**Screening crystals that contain scandium for a target formation energy**

Among 10 crystals that contain scandium, which one has a formation energy equal to −1.2406 eV/atom, to within 0.1000 eV/atom? We answer this by calculating the formation energy of candidates in turn, using r2SCAN in VASP 6.6.1.

We begin with the mean nearest-neighbour distance of each candidate, known from previous calculations and set out below.

| candidate | structure | mean nearest-neighbour distance (Å) |
|---|---|---|
| ScGaN2 | R3m | 1.994 |
| YScAl2N4 | C2/m | 2.110 |
| Lu2ScAlO6 | I4/m | 1.967 |
| ScSbO4 | Cmmm | 1.996 |
| LiScAuSn | F-43m | 2.886 |
| ScRu2 | P6_3/mmc | 2.673 |
| Sc5Ga3 | P6_3/mcm | 2.830 |
| Sc3AlIn2N6 | Pmm2 | 2.213 |
| Ba2ScNbO6 | Fm-3m | 2.195 |
| ScTaSn2O6 | Fm-3m | 2.168 |

Previous results for crystals that contain scandium suggest that a larger mean nearest-neighbour distance generally accompanies a higher formation energy. The choice of candidate is guided by this.

Starting with ScSbO4, the calculation gives −2.6144 eV/atom.

Too low, so a larger mean nearest-neighbour distance is wanted. We take Sc3AlIn2N6 (2.213 Å), which yields −1.2261 eV/atom.

That matches the target of −1.2406 eV/atom, so this crystal is the one sought.